At which biaxial strain in the (10-10) plane does Fe3Sn (P6_3/mmc) reach a maximum lasting d-shell moment of 1.648 μB, within 0.003 μB? We settle this with PBEsol+DMFT calculations done in w2dynamics. We did not relax the structures with the same method. They had been relaxed with PBEsol before these calculations. The DMFT results are for the paramagnetic state at 600 K. We can run the calculation at -0.5, 0, +0.5 and +1 %, but not at settings between these values.

At +1 %, the starting point, the result is 1.768 μB.
The first run already used the setting at the end of the range, and its value came out too high. Only settings on one side remain, so the next run used 0 %, which gave 1.648 μB.
This result is inside the tolerance, so the search is complete.